Ionisation energy as a selection criterion for films with (110) faces

The task is to find, among 8 films with (110) faces, one with an ionisation energy of 4.1 eV to within 0.1 eV. Candidates are calculated one by one with r2SCAN in GPAW.

For each candidate, the band gap has already been calculated. The values are as follows.

| candidate | crystal structure | film | band gap (eV) |
|---|---|---|---|
| ZnSiP2(110) | I-42d | 9.5 Å | 1.208 |
| InAs(110) | zinc blende | 10.8 Å | 0.954 |
| ZnS(110) | zinc blende | 11.6 Å | 2.917 |
| Rb2SiF6(110) | Fm-3m | 12.2 Å | 7.669 |
| Cs2Te3(110) | Cmc2_1 | 20.6 Å | 0.929 |
| Ba2S3(110) | I4_1md | 6.2 Å | 2.007 |
| Cs2PtBr6(110) | Fm-3m | 7.5 Å | 1.881 |
| YN(110) | rock salt | 8.6 Å | 0.189 |

For films with (110) faces, earlier calculations indicate that the ionisation energy is mostly higher where the band gap is larger. The selection of candidates follows this trend.

The first calculation, for Cs2PtBr6(110), yields 6.7 eV.

The value lies above the target, so YN(110), whose band gap of 0.189 eV is smaller, is calculated next, giving 2.6 eV.

A linear estimate from the last two results places the target near a band gap of 0.808 eV. The closest remaining candidate is Cs2Te3(110), at 0.929 eV, which yields 4.1 eV.

With the target of 4.1 eV met within the tolerance, the search ends here, after three runs, with this crystal.